Search for CdSe (zinc blende): at what share of Se replaced by S is the effective hole mass equal to 0.13 mₑ, within 0.01 mₑ? Each run is a PBEsol calculation in GPAW 26.7.0. Runs are available only at 0, 25, 50, 75 and 100 %.

The search starts at 25 %. The result is 0.16 mₑ. That is too high. One run does not show which way to go. A second run is made at 75 %. It gives 0.23 mₑ. A straight line through the two latest runs meets the target at about 4 %. At 0 %, the nearest setting, the run gives 0.13 mₑ. That is close enough to 0.13 mₑ. Search done after three runs.